The target is a maximum zone-centre phonon frequency without LO shift of 564.1 cm⁻¹ for BaMoO3 (cubic perovskite), within 8.0 cm⁻¹. The setting to vary is pressure. Each run uses PET-MAD-S 1.6 in UPET. The settings at which a calculation may be performed are restricted to 0, 5, 10, 15 and 20 GPa.

The first run is at 20 GPa. It gives 679.1 cm⁻¹. An end setting was tried first, and the value was too high. The remaining settings all lie on one side of it. Next comes 10 GPa, which gives 602.7 cm⁻¹.

Draw a straight line through the last two results. It meets the target near 4.9 GPa. The closest setting is 5 GPa, which gives 560.0 cm⁻¹. The value is close enough to the target. No further runs are needed.